### Finding the share of In replaced by Tl that gives In2Te (CdI2 type) a chosen mean nearest-neighbour distance

Using r2SCAN in VASP, we will search for the share of In replaced by Tl at which the mean nearest-neighbour distance of In2Te (CdI2 type) comes to 3.1719 Å, allowing a deviation of 0.0060 Å. In this tutorial, the only settings we can run are 0, 37.5, 62.5, 87.5 and 100 %.

Our first try is at 0 %, and it gives 3.1324 Å. Because we started at an extreme setting and the result was too low, there is only one direction left to go. Next comes 37.5 %, which gives 3.1330 Å.

The direction was right, yet the step was too small. Going on to 62.5 % gives 3.1466 Å. That moved toward the target but fell short. The next run is at 87.5 %, further along, and gives 3.1724 Å. We are now within the tolerance, which ends the search after four runs.